Screening crystals of space group P3m1 for a target maximum zone-centre phonon frequency without LO shift

The aim is to find, among 11 crystals of space group P3m1, a crystal whose maximum zone-centre phonon frequency without LO shift is within 10 cm⁻¹ of 532 cm⁻¹. Each candidate is calculated in turn with MACE-MPA-0 in MACE 0.3.16.

Earlier calculations give the following values of mean nearest-neighbour distance for the candidates.

\begin{tabular}{lr}
\hline
candidate & mean nearest-neighbour distance (Å) \\
\hline
Hg6TeSe4S & 2.7033 \\
Ta4SnPbC4 & 2.1716 \\
Li3Ag3AsN & 2.4157 \\
GaIn2SbN4 & 2.1221 \\
Ga4In4Sb3As5 & 2.6214 \\
TaCr4CN4 & 2.0496 \\
Co2NiRh & 2.4889 \\
Zn2Cd3SnO6 & 2.1225 \\
Cr2AlWN4 & 2.0525 \\
InNiCu & 2.5562 \\
Mn5PbTe5Se & 2.7418 \\
\hline
\end{tabular}

The choice uses the trend found earlier for crystals of space group P3m1: a larger mean nearest-neighbour distance mostly comes with a lower maximum zone-centre phonon frequency without LO shift.

1. The search begins with TaCr4CN4, with a maximum zone-centre phonon frequency without LO shift of 549 cm⁻¹.
2. Too high. The next candidate has a larger mean nearest-neighbour distance: Cr2AlWN4, at 2.0525 Å, gives 581 cm⁻¹.
3. The result for Cr2AlWN4 runs against the rule of thumb and lies further from the target, so more than the mean nearest-neighbour distance matters. We continue. Being too high, the result calls for a larger mean nearest-neighbour distance. Zn2Cd3SnO6, with 2.1225 Å, gives 531 cm⁻¹.

Zn2Cd3SnO6 gives 531 cm⁻¹, which meets the target of 532 cm⁻¹ after three runs.